Which of the films that contain silicon comes closest to the wanted ionisation energy

Candidates from a set of 12 films that contain silicon are calculated in turn, with PW91 in SIESTA, until one has an ionisation energy within 0.20 eV of 4.58 eV. Prior to the calculations, each structure was relaxed using PBEsol.

The table lists the band gap of each candidate, taken from earlier calculations.

| candidate | crystal structure | film | band gap (eV) |
|---|---|---|---|
| Si4PN3O2(110) | – | 9 Å, P at the surface | 1.860 |
| LaTaSi2O8(100) | I-4m2 | 6.9 Å | 3.158 |
| SnSiO4(110) | C222_1 | 15.3 Å | 2.570 |
| HfNiSi(110) | half-Heusler | 4.0 Å | 0.260 |
| SiGeO4(001) | P2_1 | 14.1 Å | 2.692 |
| In2Si2O7(110) | C2/m | 5.2 Å | 2.063 |
| TiSiC2(11-20) | P6_3mc | 6.4 Å | 0.836 |
| Si3GeSn2(100) | I-4m2 | 8.3 Å, H-capped | 0.952 |
| Si7Sn(010) | Cmm2 | 19.0 Å, H-capped | 0.373 |
| SiGe(100) | I-4m2 | 7.8 Å, H-capped | 1.190 |
| Si2N2O(010) | Cmc2_1 | 8.3 Å | 3.036 |
| TiSiN2O(010) | Cc | 5.8 Å | 1.923 |

The choice is guided by earlier results for films that contain silicon. In these, a larger band gap mostly accompanies a higher ionisation energy.

The first candidate is Si2N2O(010). Its ionisation energy comes out as 6.57 eV. This is too high, so a crystal with a smaller band gap is next: Si4PN3O2(110), with 1.860 eV. It gives 5.70 eV. A linear estimate places the target at a band gap of about 0.346 eV. Among those not yet calculated, Si7Sn(010) comes closest with 0.373 eV. It yields 4.32 eV. A straight line through the two most recent points reaches the target at a band gap of roughly 0.653 eV. The nearest candidate left is TiSiC2(11-20), at 0.836 eV, and its result is 4.19 eV. The result for TiSiC2(11-20) moved away from the target, against the rule of thumb. The band gap is evidently not all that counts. The search continues. To raise the value, a candidate with a larger band gap is taken: SiGe(100), at 1.190 eV. The result is 4.57 eV. The target was 4.58 eV. This crystal meets it within the tolerance, so the search stops here.